## Biaxial strain in the (001) plane as a means of setting the volume per atom of GePb5O8 (P-1)

The aim is to find the biaxial strain in the (001) plane at which GePb5O8 (P-1) has a volume per atom of 16.23 Å³, to within 0.03 Å³. Calculations were carried out with rev-vdW-DF2 in VASP. Results can be obtained at -2, -1, 0, +1 and +2 %, but not at intermediate or further settings.

At 0 %, the initial calculation yields 16.35 Å³. So far the value is too high. It is known that stretching a crystal usually gives it more volume. The search therefore continues with -2 %, and the result is 16.05 Å³. The last two runs, joined by a straight line, point to approximately -0.8 %. At -1 %, the closest available setting, the value is 16.21 Å³. This result is close enough to the target, within the stated tolerance, and the search ends at this point.